**Screen of crystals that contain gallium by minimum direct gap**

This section looks for a crystal among 10 crystals that contain gallium whose minimum direct gap is 1.0 eV, within 0.1 eV. Candidates are calculated one after another with LDA (VWN) in FLEUR MaX-R8.1. For the crystal structures, a prior relaxation with r2SCAN+D3(BJ) was used. The following table lists the known mean atomic mass of each candidate.

```
candidate         mean atomic mass (u)
GaInTeSe (R3m)                      98
GaS (P6_3/mmc)                      51
Ga2SeS (P-3m1)                      63
Ga3InSe3S (P3m1)                    74
Ga2SeS (R3m)                        63
GaS (R-3m)                          51
GaSe (C2/m)                         74
Ga4TeSeS2 (P3m1)                    69
Ga2TeSe (P3m1)                      87
GaSe (P-6m2)                        74
```

Within crystals that contain gallium, earlier results point to a smaller minimum direct gap for those with a higher mean atomic mass, in most cases. This serves as a guide in the search. Starting with Ga3InSe3S, the calculation gives 0.5 eV. With the result too low, Ga2SeS (R3m) follows, having a lower mean atomic mass of 63 u. It gives 1.0 eV. That makes it the crystal sought, and the search stops after two runs.